## Thickness of a film with (11-20) faces required for a target ionisation energy in Ca2Zn2SeS3 (P3m1)

For Ca2Zn2SeS3 (P3m1), the thickness of a film with (11-20) faces giving an ionisation energy of 5.16 eV, within 0.02 eV, was sought. The runs used PBE in Quantum ESPRESSO. Runs were available for 4.2, 6.3, 8.3 and 10.4 Å, and only for these.

The run at 10.4 Å came first and yielded 5.04 eV. The first run used a setting at one end of the range and gave a value that was too low. The search therefore moved to the only side left and tried 6.3 Å, which gave 5.21 eV.

The target lay between the results at 6.3 Å and 10.4 Å, so 8.3 Å, between them, was run next. It gave 5.16 eV. With this the target of 5.16 eV was met within the tolerance, and the search stopped.